Searching crystals that contain niobium for a wanted formation energy

Among 13 crystals that contain niobium, the one with a formation energy of −2.30 eV/atom is to be found, to within 0.10 eV/atom. The candidates are calculated one at a time in Quantum ESPRESSO with PBEsol. The following table lists the mean atomic mass of each candidate, which is already known.

| candidate | mean atomic mass (u) |
|---|---|
| KNbO3 (P4mm) | 36.00 |
| Sr2NbSbO6 (Amm2) | 48.59 |
| TiTaNbRu3 (Pmm2) | 104.16 |
| BaZrNbPbO6 (P4/nmm) | 62.47 |
| HfTiNbGeO8 (P222) | 43.32 |
| Sr2ZrNbO6 (I4/m) | 45.54 |
| Hf2Nb2CN3 (Pm) | 74.60 |
| Zr3NbO8 (R-3m) | 41.21 |
| TaNbW2O8 (Cmm2) | 64.13 |
| TaNbTe4Se4 (P2) | 110.01 |
| ZrTiNb2O8 (I4/mmm) | 37.74 |
| NbAl2Ir (I-4m2) | 84.77 |
| TiNbW2Si4 (Pmm2) | 77.60 |

In earlier results for crystals that contain niobium, crystals with a higher mean atomic mass mostly showed a higher formation energy. Candidates are therefore picked with this trend in mind.

To begin with, the formation energy of TiTaNbRu3 is calculated. It is −0.41 eV/atom. This result is too high, so a crystal with a lower mean atomic mass is chosen next: TaNbW2O8, whose mean atomic mass is 64.13 u. It gives −2.30 eV/atom. The crystal that was sought has thus been found.